**Choosing the biaxial strain in the (0001) plane at which BP (wurtzite) attains a required band gap**

For BP (wurtzite), which biaxial strain in the (0001) plane gives a band gap of 1.006 eV, within 0.010 eV? We answer this with calculations in CP2K 2026.2, using LDA. The choice of settings is limited to -1, -0.5, 0, +0.5 and +1 %, and no further values can be calculated.

The search starts at 0 %. The result there is 0.871 eV. This is below the target. With only one result, the direction is not yet known, so a second run at -0.5 % is needed. It yields 0.800 eV.

A straight line through the last two runs reaches the target at about +0.95 %. The nearest available setting is +1 %, which gives 1.004 eV. That is close enough to the target to count, and the search ends here.